Search for a target minimum direct gap among crystals that contain germanium

To identify which of 10 crystals that contain germanium has a minimum direct gap of 0.59 eV within 0.10 eV, we compute the minimum direct gap of individual candidates sequentially with HSE06@PBE in GPAW. The crystal structures entering these calculations had been optimized with r2SCAN.

The following table gives the known mean atomic mass for all candidates.

| candidate | mean atomic mass (u) |
|---|---|
| MgZnGe2O6 (Cm) | 33.09 |
| WGeO4 (P2_13) | 53.41 |
| Mg2Ge2N3Cl3 (R3) | 34.22 |
| Si2GeC3 (P6_3mc) | 27.47 |
| GePbTeS (R3m) | 109.87 |
| GeSnSe2 (Cmc2_1) | 87.32 |
| Si2GeC5 (Cm) | 23.61 |
| ZnGePbSe4 (I-4) | 94.44 |
| Mg2GeSnO4 (Cm) | 37.99 |
| GeTe (P6_3/mmc) | 100.11 |

Among crystals that contain germanium, previous calculations indicate that a higher mean atomic mass generally accompanies a smaller minimum direct gap, and the selection is made accordingly.

1. The search starts with Si2GeC5, which gives 2.67 eV.
2. The value lies above the target. The next candidate, GeSnSe2, has a higher mean atomic mass of 87.32 u and gives 0.54 eV.

Accordingly, this is the crystal in question, and the search ends here.